We sought the pressure at which the lattice parameter a of LaB6 (Pm-3m) reaches 4.1119 Å within 0.0030 Å, using PBEsol calculations in VASP 6.6.1. Calculations are available only at the following settings: 0, 2.5, 5, 7.5 and 10 GPa.

We began at 7.5 GPa, which yields 4.0779 Å. It is known that pressure usually shortens the lattice parameters. As the value so far was too low, the search moved to 2.5 GPa, where the result was 4.1123 Å. The result is within the tolerance, so no further runs were required. Interpolation between the calculated points places the exact value of 4.1119 Å near 2.56 GPa.